Finding the share of Ti replaced by Sc that gives TiN (rock salt) a chosen lattice parameter a

The question here is at which share of Ti replaced by Sc the lattice parameter a of TiN (rock salt) reaches 4.421 Å, within 0.020 Å. We answer it with PET-OMAD-S calculations in UPET. The list of possible settings is short: 0, 25, 50, 75 and 100 %. Nothing outside that list can be run.

We begin at 0 %, which gives 4.203 Å.

Starting at the edge of the available settings gave a value below what we want. Nothing lies past that edge, so the search can only continue inward, with 50 %. That run gives 4.326 Å.

If we draw a straight line through the last two points, it hits the target near 89 %. So we run at 100 %, the closest available setting, and get 4.466 Å.

The linear estimate from the last two runs is about 84 %. We take 75 %, the nearest setting we have, which gives 4.389 Å.

The settings 75 % and 100 % are next to each other, and the target of 4.421 Å falls between their results. Neither is close enough. The better of the two is 75 %, giving 4.389 Å. If we join the two results with a straight line, it reaches the target at about 85 %.